At which strain along [110] under uniaxial stress does the minimum direct gap of LiZnP (half-Heusler) reach 1.73 eV, to within 0.01 eV? We answer this with PBE calculations in GPAW with local orbitals. The structures used here come from an earlier relaxation with PBEsol. We can run the calculations at 0, +0.75, +1.5 and +2.25 %, and at no other settings.

At +2.25 %, the first result is 1.63 eV. Starting from an extreme setting gave a value that is too low. That leaves settings on one side only, and the next run, with +1.5 %, gives 1.68 eV. A straight line through the two latest results hits the target at about +0.75 %. The closest setting is +0.75 %, with a result of 1.73 eV. That is close enough to the target of 1.73 eV, and the search stops.

The table below lists every run described above, in the order in which it was made.

```
strain (%)  minimum direct gap (eV)
2.25                           1.63
1.5                            1.68
0.75                           1.73
```